### A crystal with a set change in volume per atom among point defects in crystals that contain copper

Which of 8 point defects in crystals that contain copper has a change in volume per atom of 2.36 %, within 0.09 %? The change in volume per atom is calculated with BEEF-vdW in VASP, one candidate at a time.

From earlier calculations, the candidates have the following distances to the site's neighbours:

```
candidate  crystal structure                      defect  mean distance to neighbours (Å)
CuPt7                  Fm-3m  Ni-doped, cell of 32 atoms                           2.7517
TiAlCu2              Heusler  Cd-doped, cell of 32 atoms                           2.7075
ZnCu2GeS4              I-42m  In-doped, cell of 40 atoms                           2.4875
Cu3SbS4                I-42m  Bi-doped, cell of 32 atoms                           2.6404
SrCuSb              P6_3/mmc                      25% Lu                           3.0965
Al3Cu2                 P-3m1  Ga-doped, cell of 30 atoms                           2.5429
Cu2ZnSnS4                I-4  Ga-doped, cell of 40 atoms                           2.3444
V3Cu2                 I4/mmm  Zn-doped, cell of 25 atoms                           2.7586
```

For point defects in crystals that contain copper, earlier results show distance to the site's neighbours and change in volume per atom mostly moving in opposite directions. A larger distance to the site's neighbours therefore points to a smaller change in volume per atom.

Candidate one is In-doped ZnCu2GeS4, at 1.38 %. The value falls short of the target, which points to a smaller distance to the site's neighbours. Ga-doped Cu2ZnSnS4, with 2.3444 Å, gives 2.37 %. This crystal fits the target, and no further candidates are needed.